Finding a crystal with a chosen effective electron mass among crystals of space group C2/m that contain nitrogen

Candidates are calculated one after another until one has an effective electron mass of 0.30 mₑ, within 0.02 mₑ. The pool holds 10 crystals of space group C2/m that contain nitrogen. The method is LDA in SIESTA.

The band gap of every candidate is known from earlier calculations. It is listed below.

<table>
<tr><th>candidate</th><th>band gap (eV)</th></tr>
<tr><td>YAl2GaN4</td><td>1.71</td></tr>
<tr><td>Mg2CdC3N6</td><td>2.73</td></tr>
<tr><td>Sc4InN5</td><td>0.63</td></tr>
<tr><td>Mg2ZnC3N6</td><td>2.75</td></tr>
<tr><td>NbNO</td><td>1.65</td></tr>
<tr><td>YSc2GaN4</td><td>0.41</td></tr>
<tr><td>MgZn2C3N6</td><td>2.23</td></tr>
<tr><td>ScAlN2</td><td>0.58</td></tr>
<tr><td>YAl2InN4</td><td>1.85</td></tr>
<tr><td>ZrSi3Ge2N8</td><td>0.97</td></tr>
</table>

The choice of candidate follows a rule for crystals of space group C2/m that contain nitrogen. In earlier results, a larger band gap mostly came with a larger effective electron mass. First, NbNO is calculated. It gives 0.74 mₑ. This is above the target. The next candidate should have a smaller band gap. The choice is YSc2GaN4 (0.41 eV), which gives 0.30 mₑ. This is the crystal sought. The search stops after two runs.